The goal was to identify which of 14 crystals that contain titanium has a volume per atom of 15.84 Å³ to within 0.20 Å³. For this purpose, the volume per atom was calculated with MS-PBEl in VASP, one candidate after another. The known values of the mean atomic mass for the candidates are collected in the following table.

```
candidate              mean atomic mass (u)
TiNbAl4 (Amm2)                         41.5
HfTiO4 (I-4m2)                         48.4
Ti3N2 (R-3m)                           34.3
Ti2VSi2 (P4/mbm)                       40.6
Ti2TaSi2 (P4/mbm)                      66.6
TiGeO4 (I-4m2)                         30.7
TiWSiC3 (P3m1)                         49.3
TiW (Cmmm)                            115.9
TiN (rock salt)                        30.9
TiSnO4 (I-4m2)                         38.4
TiNiGe (half-Heusler)                  59.7
Ti2GaC (R-3m)                          44.4
BaTiO3 (P4mm)                          46.6
TiO2 (P4_2/mnm)                        26.6
```

Since earlier results for crystals that contain titanium show that a larger volume per atom is mostly found where the mean atomic mass is higher, the search was directed accordingly.

We began with TiSnO4, for which the calculation yields 12.95 Å³.

This is below the target, so we turned to a crystal with a higher mean atomic mass, namely Ti2TaSi2 (66.6 u), which gives 15.29 Å³.

As the value lies below the target, the search continued with TiW, which has a higher mean atomic mass of 115.9 u and gives 15.94 Å³.

Its value matches the target of 15.84 Å³ within the tolerance, so this is the crystal that was sought.